Among 10 crystals of two elements, we look for a density of 7.25 g/cm³ within 0.50 g/cm³, calculating one candidate after another with PET-OMAD-S in UPET.

The mean atomic masses of the candidates, known in advance, are:

| candidate | structure | mean atomic mass (u) |
|---|---|---|
| SiO2 | I4_1/amd | 20.03 |
| YOs2 | P6_3/mmc | 156.46 |
| HfSe2 | Pca2_1 | 112.14 |
| Si9Sn | R3m | 37.15 |
| Hf2S | P6_3/mmc | 129.68 |
| Zr2N | rutile | 65.48 |
| LuTe | NiAs type | 151.28 |
| TiNi | P4/nmm | 53.28 |
| AlAu2 | I4/mmm | 140.31 |
| Si9Sn | I-4m2 | 37.15 |

For crystals of two elements, earlier results link a higher mean atomic mass to a higher density in most cases. Candidates are picked with this in mind.

The first result, for YOs2, is 14.83 g/cm³. Too high. The next choice is Zr2N, whose mean atomic mass of 65.48 u is lower, and its result is 6.94 g/cm³. This is within the tolerance, so this crystal is the one sought.